### Biaxial strain in the (0001) plane and the volume per atom of Mg2ZnCdO4 (P3m1)

This section asks one question. What biaxial strain in the (0001) plane gives Mg2ZnCdO4 (P3m1) a volume per atom of 13.04 Å³, within 0.02 Å³? Runs with PBEsol in VASP settle it. The available settings are -1.2, 0, +1.2 and +2.4 %. No others can be used.

A first run at 0 % gives 12.91 Å³.
The current result is too low. Because stretching a crystal usually gives it more volume, the search turned to +1.2 %, which gave 13.04 Å³.
This is within the tolerance, and the search ends.